How the mean nearest-neighbour distance of Al2Ga3InN6 (P3m1) depends on biaxial strain in the (0001) plane

For Al2Ga3InN6 (P3m1), I searched for the biaxial strain in the (0001) plane that gives a mean nearest-neighbour distance of 1.948 Å, within 0.001 Å. The runs used PET-OMAD-S in UPET 0.3.1. I can only run it at 0, +0.75, +1.5 and +2.25 %.

Starting at 0 %, I got 1.938 Å. The current value is too low. The relevant fact here is that stretching a crystal usually moves its atoms apart. Following it, the next setting is +0.75 %. That run gives 1.942 Å. The last step helped, but not enough. +1.5 %, further along, gives 1.946 Å. That step went the right way but not far enough. So I went further, to +2.25 %. It gives 1.948 Å. That is within the tolerance, so the search stops here.